## Target density of states near the Fermi level of ThTc2Si2 (I4/mmm): determination of the required biaxial strain in the (001) plane

At which biaxial strain in the (001) plane does the density of states near the Fermi level of ThTc2Si2 (I4/mmm) come to 0.919 states/eV per atom, within 0.008 states/eV per atom? This is answered by r2SCAN calculations carried out in the unnamed code. Results can be obtained at -1.6, -0.8, 0, +0.8 and +1.6 % and at no intermediate or additional settings.

Starting at 0 %, the result is 0.850 states/eV per atom. Since the result is too low and one run does not show the direction, −0.8 % is tried next. The result is 0.901 states/eV per atom.

The direction was right, but the change was too small. At −1.6 %, further on, 0.920 states/eV per atom is obtained. With this, 0.919 states/eV per atom is matched within the tolerance after three runs, and the search is closed.

For reference, the runs are tabulated below in the order of execution.

```
strain (%)	DOS within 0.2 eV of the Fermi level (states/eV per atom)
0	0.850
-0.8	0.901
-1.6	0.920
```